To determine the pressure at which AgInTe2 (P-4m2) attains a mean nearest-neighbour distance of 2.797 Å, within 0.002 Å, a series of PBE calculations was carried out in GPAW. Only the settings 0, 0.5, 1 and 1.5 GPa can be examined, as the runs are restricted to these values.

At 1 GPa, the initial run yields 2.785 Å. It is known that pressure usually brings the atoms closer together. As the result so far was too low, the search continued with 0.5 GPa, yielding 2.797 Å. This is close enough to the target of 2.797 Å, and the search ended after two runs.